### Choice of a crystal among crystals that contain indium by effective hole mass

Among 12 crystals that contain indium, which one reaches an effective hole mass of 1.82 mₑ within 0.09 mₑ? LDA calculations in the unnamed plane-wave code test one candidate at a time.

The table gives the band gap of the candidates, known from earlier calculations.

<table>
<tr><th>candidate</th><th>structure</th><th>band gap (eV)</th></tr>
<tr><td>Lu3GaInN5</td><td>R3m</td><td>1.01</td></tr>
<tr><td>Sc3In2N5</td><td>R-3m</td><td>1.10</td></tr>
<tr><td>InAlN2</td><td>P-3m1</td><td>1.26</td></tr>
<tr><td>AlInCdO4</td><td>R3m</td><td>1.14</td></tr>
<tr><td>AlGa2InO6</td><td>R3</td><td>2.91</td></tr>
<tr><td>Y3GaInN5</td><td>R3m</td><td>1.18</td></tr>
<tr><td>MgIn2O4</td><td>spinel</td><td>2.05</td></tr>
<tr><td>AlInO3</td><td>R3c</td><td>2.60</td></tr>
<tr><td>ScInCdO4</td><td>R3m</td><td>1.31</td></tr>
<tr><td>InBN2</td><td>P3m1</td><td>0.42</td></tr>
<tr><td>AlInP2</td><td>R3m</td><td>1.10</td></tr>
<tr><td>GaInSeS</td><td>R3m</td><td>0.67</td></tr>
</table>

Among crystals that contain indium, a larger band gap has mostly gone with a larger effective hole mass in earlier results, and the search uses this as a guide.

For the first candidate, ScInCdO4, the effective hole mass comes out as 2.02 mₑ. Since the value lies above the target, Sc3In2N5 is chosen next for its smaller band gap of 1.10 eV. It yields 0.40 mₑ. A straight line through the last two results puts the target at a band gap of about 1.28 eV. Of the crystals left, InAlN2 comes nearest (1.26 eV) and gives 0.94 mₑ. No untried candidate has a band gap between 1.26 eV and 1.31 eV, the range in which the results and the search rule place the wanted crystal. The search therefore stops without a find. Of the crystals computed, ScInCdO4 came closest, at 2.02 mₑ.